Finding the biaxial strain in the (001) plane that gives ZrHfTi2Si4 (Pm) the wanted strain normal to the plane

Question: which biaxial strain in the (001) plane brings the strain normal to the plane of ZrHfTi2Si4 (Pm) to 0.609 %, within 0.090 %? We use PBE calculations in Quantum ESPRESSO to find out. Only the settings -1, -0.5, +0.5 and +1 % can be used for the runs.

First we calculate at +1 %. This gives -0.831 %.

So far the result is too low. We use a known fact here: a crystal that is stretched in a plane usually gets thinner across it. This points to +0.5 %, which gives -0.422 %.

The result moved toward the target but did not reach it. So we go on to -0.5 % and get 0.441 %.

Right direction, too small a step. We continue to -1 %. The result is 0.892 %.

No setting meets the tolerance. The neighbouring settings -1 % and -0.5 % give results on either side of 0.609 %. The better of the two is -0.5 %, at 0.441 %. Linear interpolation puts the target near -0.69 %.